Calculations with PET-OMat-S (UPET 0.3.1) are used to find the pressure that brings the lattice parameter c of FeCoSi4 (R-3m) to 18.555 Å, within 0.030 Å. Calculations are available only at the following settings: 0, 5, 10 and 15 GPa.

An initial run at 0 GPa gives 18.647 Å.

It is known that pressure usually shortens the lattice parameters. As the value so far is too high, the search moves to 10 GPa, which gives 18.359 Å.

From a straight line through the last two runs, the target lies at about 3.2 GPa. The run at 5 GPa, the closest available setting, gives 18.484 Å.

The search ends without a match. Adjacent settings 0 GPa and 5 GPa bracket the target of 18.555 Å, yet both results fall outside the tolerance. The nearest result is 18.484 Å, from 5 GPa, and a straight line between the two reaches the target near 2.8 GPa.